The target is a minimum direct gap of 2.382 eV for Ba2HfTiO6 (Fm-3m), within 0.009 eV, and the variable to adjust is the pressure. Each run was a calculation with PBE in CP2K. It should be said that runs could only be carried out at 0, 3, 6 and 12 GPa, and no intermediate settings were considered.

A first run was made at 0 GPa, and the result is 2.285 eV. The first run used the setting at one end of the available range, and the value it gave was too low. This meant that only the settings on one side of it were left to try, so the next run used 3 GPa, which gave 2.334 eV.

A linear estimate based on the last two runs gives about 5.9 GPa. The nearest available setting is 6 GPa, and there the result is 2.379 eV. This lies close enough to the target of 2.382 eV, and the search was therefore stopped after three runs.